Worked exercise: using PBE in GPAW, determine the biaxial strain in the (0001) plane for which the effective electron mass of TiSiC2 (P6_3mc) equals 0.396 mₑ to within 0.006 mₑ. We are restricted to the settings -1.5, 0, +1.5 and +3 %, since runs are possible at these and at no others.

Starting at +1.5 %, the result is 0.410 mₑ. This is too high, and a single run cannot tell us which way to go, so a second run is made at +3 %. It gives 0.443 mₑ. This was a step in the wrong direction. A run at 0 %, on the other side, returns 0.381 mₑ. Between 0 % and +1.5 % there are no further settings, and although their results straddle 0.396 mₑ, neither is close enough. We report +1.5 % as the closest, at 0.410 mₑ. Drawing a straight line between the two results, the target would be met at about +0.8 %.